This search sought the thickness of a film with (0001) faces giving Ti4Al3 (P6_3/m) a density of states near the Fermi level of 1.03 states/eV per atom, within 0.03 states/eV per atom. All runs used PBEsol with the unnamed plane-wave code. Runs were possible only at 4.5, 6.7, 9 and 11.2 Å.

Run 1 was made at 6.7 Å and gave 1.23 states/eV per atom. One run above the target left the direction open, so the next was made at 9 Å. It gave 1.13 states/eV per atom. Since the last step had not gone far enough, the search continued to 11.2 Å, which gave 1.02 states/eV per atom. This was within the tolerance, and the search for 1.03 states/eV per atom ended after three runs.